# A screen of crystals of space group Cm for a desired band gap

The aim is to identify, among 11 crystals of space group Cm, one with a band gap of 0.75 eV within 0.10 eV, and to this end the candidates are calculated one at a time with PBEsol+D3 in SIESTA 5.4.2. The crystal structures used in these calculations had previously been relaxed with PBEsol. Already known for each candidate is the mean atomic mass, which the following table lists.

```
candidate,mean atomic mass (u)
AlGaS3,38.6
Mg2Al3GaO8,23.4
AlGaTe3,95.9
Al2GaSbP2,51.2
AlGaIn4Sb6,107.2
AlGaIn2As4,78.3
AlGaSe3,66.7
Cd7HgS8,77.7
Cd7HgTe8,125.5
AlGaIn2As3P,72.8
Al2GaN3,27.6
```

Previous results for crystals of space group Cm suggest an opposing trend: where the mean atomic mass is higher, the band gap is mostly smaller, and the search draws on this. Starting with Mg2Al3GaO8, the calculation gives a band gap of 3.35 eV. The result is too high, so a candidate with a higher mean atomic mass is needed, and AlGaTe3, at 95.9 u, gives 0.26 eV. The last two results, joined by a straight line, point to a mean atomic mass of about 84.4 u. The search therefore continues with AlGaIn2As4, whose mean atomic mass of 78.3 u is the closest among those left, and obtains 0.32 eV. The result lies below the target, so the next candidate should have a lower mean atomic mass. This is AlGaSe3, whose mean atomic mass is 66.7 u, and it yields 0.75 eV. This is accordingly the crystal that the search set out to find.